At which biaxial strain in the (001) plane does the band gap of ZrHfTi2O8 (Pm) reach 3.476 eV, within 0.007 eV? This is determined by calculations with PBE+U in SIESTA. The crystal structures had been relaxed beforehand with PBE. No settings other than -0.8, 0, +0.8 and +1.6 % can be run.

The search begins at 0 %, which gives 3.563 eV. Too high, but one run does not show which way to go. At +0.8 %, 3.517 eV is obtained. A straight line through the last two runs reaches the target at about +1.51 %. The nearest available setting, +1.6 %, gives 3.472 eV. This falls within the tolerance, so no further settings were tried.